Selection of a crystal with a given Young's modulus from crystals that contain niobium

A Young's modulus of 178.4 GPa, within 10.0 GPa, is looked for among 12 crystals that contain niobium. Candidates are calculated singly with PET-MAD-S 1.6 in UPET.

From earlier calculations, the following values of formation energy are available for the candidates:

| candidate | formation energy (eV/atom) |
|---|---|
| Ta5NbC6 (P-3m1) | -0.73 |
| TiTaNbAl5 (P4/mmm) | -0.35 |
| TaNbBiAs (Cm) | -0.16 |
| TaNb3Ru4 (Cmmm) | -0.35 |
| NbW3 (P4/mmm) | -0.03 |
| NbMo2N3 (P-6m2) | -0.72 |
| Hf4Ta2NbC7 (C2/m) | -0.98 |
| NbWSiC (P3m1) | -0.29 |
| Hf4TaNb2C7 (Cm) | -0.97 |
| TaNb3W4 (Cmmm) | -0.02 |
| Nb2AlN3 (C2/m) | -1.20 |
| NbMo3N4 (C2/m) | -0.68 |

Earlier results for crystals that contain niobium show that those with a higher formation energy mostly have a lower Young's modulus. This was used to guide the choice of candidates.

A first calculation for TaNbBiAs yields 198.1 GPa. Since the value is too high, a higher formation energy is looked for. NbW3 (-0.03 eV/atom) is chosen and gives 263.3 GPa. Against the rule of thumb, NbW3 led further from the target, which shows that more than the formation energy matters. The search is continued nonetheless. Since the value is too high, a higher formation energy is looked for. TaNb3W4 (-0.02 eV/atom) is chosen and gives 184.4 GPa. This crystal matches the target of 178.4 GPa within the tolerance and is taken as the result of the search.